Which biaxial strain in the (001) plane gives RbAlO2 (Pna2_1) a band gap of 3.819 eV, within 0.020 eV? To find out, we ran PBE calculations in VASP at several settings. Only the settings -3, -2, -1 and 0 % were available for the runs.

The initial setting is −3 %, and it gives 3.955 eV. With the first run at the extreme setting and its value too high, there is no room to move outward. The search proceeds with −2 % and obtains 3.850 eV.

Since the result is closer but still short of the target, we continue to −1 %, which yields 3.769 eV. Since the settings −2 % and −1 % are neighbours and their results bracket the target of 3.819 eV without either falling within the tolerance, no available setting satisfies the requirement. The closest is −2 %, which gives 3.850 eV. A straight-line estimate puts the target at about −1.6 %.